Crystals that contain palladium: a search on density of states near the Fermi level

We look for a crystal among 8 crystals that contain palladium with a density of states near the Fermi level of 0.245 states/eV per atom. A deviation of up to 0.010 states/eV per atom is accepted. Each candidate is calculated separately with Elk 10.4.9 at the AM05 level. Structure relaxation was done separately, with PBE. Each candidate comes with a known mean atomic mass, shown here.

| candidate | structure | mean atomic mass (u) |
|---|---|---|
| CaPd2 | cubic Laves | 84.31 |
| Y4AlPd4Bi | P4/m | 101.73 |
| Y4InPd4Bi | P4/m | 110.51 |
| AlInPd | half-Heusler | 82.74 |
| NiPdSi | P-62m | 64.40 |
| NiPdPt2Si4 | Pm | 83.45 |
| Y4Pd4SiBi | P4/m | 101.84 |
| AuPdSn2 | P-3m1 | 135.20 |

Earlier results for crystals that contain palladium show a trend. Those with a higher mean atomic mass mostly have a higher density of states near the Fermi level. We use this to guide the choice.

The search begins with NiPdPt2Si4, which gives 0.282 states/eV per atom.

Above target. The next choice is AlInPd, with a lower mean atomic mass of 82.74 u. Its result is 0.386 states/eV per atom.

With AlInPd, the value moved away from the target. This shows that the mean atomic mass is only a rough guide. Since the value is too high, we look for a lower mean atomic mass. NiPdSi has 64.40 u. It gives 0.245 states/eV per atom.

The result is close enough to the target. So this crystal is the one we wanted.